# Li2TaNbS6 (R3): reaching a target band gap by varying the biaxial strain in the (0001) plane

For Li2TaNbS6 (R3), the task is to find the biaxial strain in the (0001) plane at which the band gap comes to 1.00 eV, give or take 0.01 eV. The runs were done with rSCAN in GPAW. The crystal structures themselves had been relaxed beforehand with a different method, PBE. Since the calculations can only be done at -2, -1, 0, +1 and +2 %, the question really comes down to which of these settings gets closest.

I started at +1 %, which gives 1.06 eV. Too high so far. To see which way the value moves, a second run was made at -1 %, with the result 0.99 eV. This is close enough to the target of 1.00 eV, and the search ends after two runs.